**Crystals of three elements: screening for a target effective electron mass**

This report follows a search among 10 crystals of three elements. The target is an effective electron mass of 0.70 mₑ within 0.02 mₑ, and we calculate each candidate with AM05 in SIESTA.

Earlier calculations give the band gap for each candidate, as the table lists.

| candidate | structure | band gap (eV) |
|---|---|---|
| Na3AgO2 | R-3m | 1.35 |
| Ga3In5Se8 | C2 | 0.55 |
| ZnPbTe2 | R3m | 0.74 |
| NaNF6 | Fm-3m | 1.56 |
| Zn5CdTe6 | P31m | 1.19 |
| SrTiO3 | cubic perovskite | 1.80 |
| MgPb2S3 | Immm | 0.76 |
| CaCN2 | R-3m | 3.73 |
| Ca3ZnF8 | Cmmm | 5.44 |
| BaTiO3 | Amm2 | 2.14 |

For crystals of three elements, earlier results show that the effective electron mass mostly rises with the band gap, with a larger band gap giving a larger effective electron mass. This steers the search. We start with NaNF6, which gives 1.36 mₑ. To bring the value down, we take Ga3In5Se8, a crystal with a smaller band gap of 0.55 eV. The result is 0.33 mₑ. The linear estimate through the last two points is a band gap of 0.91 eV. The nearest candidate still open is MgPb2S3, with 0.76 eV. The result is 0.25 mₑ. For MgPb2S3, the value moves the wrong way despite its band gap. So band gap is not the only factor, and the search continues. We are below the target and move to a larger band gap: Na3AgO2, at 1.35 eV, yields 0.71 mₑ. This is the crystal in question, and the search ends after four runs.